**Finding the pressure that gives LiCuS (half-Heusler) a chosen volume per atom**

The question here is which pressure brings the volume per atom of LiCuS (half-Heusler) to 13.14 Å³ within 0.08 Å³. It is answered with r2SCAN+D3(BJ) calculations in the unnamed code. At settings other than 0, 4, 8 and 12 GPa, no runs could be done.

A first run at 0 GPa results in 13.71 Å³. Up to this point the value was too high. It is known that pressure lowers the volume per atom, so the search moved to 4 GPa and obtained 13.09 Å³. This meets the target within the tolerance, which ended the search.